Among 10 crystals of four elements, we look for one with a formation energy of -1.498 eV/atom ± 0.060 eV/atom. Candidates are calculated one by one with LDA in CP2K.

Earlier calculations give the volume per atom of each candidate:

```
candidate   structure  volume per atom (Å³)
AlGa3SbN3        P3m1                 14.69
Si3Ge2SnN8         Pm                 11.64
TiSnPb2O6        I4mm                 12.56
AlGa3SbAs3       Pmm2                 23.63
Co2CuBiO4        C2/m                 10.95
TiMoSnTe6          Cm                 26.43
Al2InBAs4        P3m1                 21.30
GeSnTeSe       P4/mmm                 25.72
Al2InBSb4         R3m                 26.95
Sc2AlInN4        P2/m                 10.63
```

For crystals of four elements, a larger volume per atom has mostly gone with a higher formation energy in earlier results, and the choice follows this. Starting with TiMoSnTe6, the calculation gives -0.305 eV/atom. Too high, so next a crystal with a smaller volume per atom: AlGa3SbN3, at 14.69 Å³. It gives -0.510 eV/atom. The value exceeds the target, so the choice moves to a smaller volume per atom. Sc2AlInN4 (10.63 Å³) gives -1.503 eV/atom. This crystal meets the target -1.498 eV/atom, and the search ends.